Using VASP with optB86b-vdW, we screen 11 crystals that contain gallium one by one for a band gap of 2.389 eV within 0.070 eV. The underlying crystal structures were obtained by relaxation with PBEsol. Known values of mean atomic mass for all candidates are given below.

| candidate | mean atomic mass (u) |
|---|---|
| AlGa2N3 (P3m1) | 34.74 |
| NbVGa2Pb4O12 (I4/mmm) | 65.20 |
| Ga3Au (Fm-3m) | 101.53 |
| GaCuTeS (Amm2) | 73.23 |
| YScGaN3 (I4mm) | 40.93 |
| Al2GaInN4 (P3m1) | 36.82 |
| GaN (zinc blende) | 41.87 |
| GaInSbN (P3m1) | 80.08 |
| ZnGa2Se4 (I-4) | 74.39 |
| GaInSbAs (P3m1) | 95.31 |
| GaInSbP (P3m1) | 84.32 |

Earlier results show that crystals that contain gallium with a higher mean atomic mass mostly have a smaller band gap. The selection follows this trend. For GaInSbP, the first candidate, the band gap is 0.000 eV. Too low. A lower mean atomic mass is needed, so AlGa2N3 (mean atomic mass 34.74 u) is calculated, giving 2.351 eV. This crystal meets the target of 2.389 eV, ending the search after two runs.